The aim is to find the strain along [110] under uniaxial stress at which VInO4 (I4_1/a) has a uniaxial stress of 1.5 GPa, within 0.1 GPa. Each run is a PBEsol calculation in VASP 6.6.1. The available settings are -1.5, -0.75, +0.75 and +1.5 %, and no others can be run.

Starting at -1.5 %, the calculation gives -1.4 GPa. So far the result is too low. It is known that more stretching needs more tensile stress. This points to -0.75 % as the next setting, which gives -0.7 GPa. A linear estimate from the last two runs points to about +1.61 %. The closest setting on offer is +1.5 %. It gives 1.5 GPa. This is within the tolerance. The search is complete.

All runs are collected here in the order they were carried out.

| strain (%) | uniaxial stress (GPa) |
|---|---|
| -1.5 | -1.4 |
| -0.75 | -0.7 |
| 1.5 | 1.5 |